Finding a target minimum direct gap among crystals of four elements

Target: a minimum direct gap of 3.2 eV, tolerance 0.2 eV, among 12 crystals of four elements. The calculations use r2SCAN+rVV10 in VASP and treat one candidate at a time. Structure relaxation precedes these calculations and uses PBE.

The following list shows the mean atomic mass, known for all candidates.

| candidate | structure | mean atomic mass (u) |
|---|---|---|
| Ba2HfTiO6 | P4mm | 59.70 |
| ZrTi2GeO8 | P-1 | 32.30 |
| MgHfAl2O6 | R32 | 35.28 |
| ZnCdTeSe | P3m1 | 96.09 |
| NaMn2InSe4 | I-42m | 70.45 |
| SrCu2SnSe4 | Ama2 | 81.16 |
| CsRbLi4I6 | C2/m | 83.96 |
| AlIn3Sb3As | R3m | 101.46 |
| Al3GaSb3As | R3m | 73.86 |
| Na2TaNbO6 | R3 | 41.58 |
| La2TiSnO6 | R-3 | 54.04 |
| YAlInN3 | Imm2 | 45.45 |

In crystals of four elements, a higher mean atomic mass usually comes with a smaller minimum direct gap, according to earlier results. The search relies on this.

The first calculation treats SrCu2SnSe4 and yields 0.6 eV. That is too low, so the next candidate has a lower mean atomic mass: MgHfAl2O6, at 35.28 u. It gives 4.3 eV. By a straight line through the last two results, the target lies near a mean atomic mass of 48.92 u. Closest among those left is YAlInN3 with 45.45 u, and it gives 1.7 eV. From a straight line through the last two points, the target falls at a mean atomic mass of about 39.58 u. We take Na2TaNbO6 (41.58 u), the nearest one left, and get 3.1 eV. This is the crystal sought. The search takes four runs in all.